Question: which of 11 crystals that contain barium has a formation energy of -1.9256 eV/atom, within 0.1000 eV/atom? The formation energy is calculated with MACE-MPA-0 in MACE, one candidate at a time. The table lists the volume per atom of each candidate. The values come from earlier calculations.

```json
[
  {"candidate": "CsBaI2Cl", "structure": "P4/mmm", "volume per atom (Å³)": 56.9},
  {"candidate": "Ba3GaO", "structure": "Pm-3m", "volume per atom (Å³)": 32.7},
  {"candidate": "Ba2MnSiS6", "structure": "P-3m1", "volume per atom (Å³)": 22.6},
  {"candidate": "BaSrScNbO6", "structure": "P4/nmm", "volume per atom (Å³)": 14.2},
  {"candidate": "BaSrCu2Ge6", "structure": "Amm2", "volume per atom (Å³)": 21.4},
  {"candidate": "Ba2SrTi4PbO12", "structure": "Cm", "volume per atom (Å³)": 13.1},
  {"candidate": "Ba2SrTi3O9", "structure": "Cmmm", "volume per atom (Å³)": 12.8},
  {"candidate": "BaRh2As2", "structure": "I4/mmm", "volume per atom (Å³)": 22.3},
  {"candidate": "Ba2TiPbO6", "structure": "Amm2", "volume per atom (Å³)": 15.3},
  {"candidate": "BaSrAs4O12", "structure": "P2/m", "volume per atom (Å³)": 13.6},
  {"candidate": "BaZrAu2Se4", "structure": "Imm2", "volume per atom (Å³)": 31.7}
]
```

Earlier data on crystals that contain barium help here. Those with a larger volume per atom tend to have a higher formation energy. So the volume per atom points to the next candidate. The search begins with Ba2SrTi4PbO12, whose formation energy is -3.0565 eV/atom. The result is below the target. So the next pick is BaZrAu2Se4, with a larger volume per atom of 31.7 Å³. It gives -0.7857 eV/atom. A straight line through the last two results puts the target at a volume per atom of about 22.4 Å³. Of the candidates left, BaRh2As2 comes nearest, at 22.3 Å³. It gives -0.8290 eV/atom. Since the result is too high, the next candidate has a smaller volume per atom. This is BaSrAs4O12, with 13.6 Å³. Its result: -1.9231 eV/atom. This is the crystal that was sought.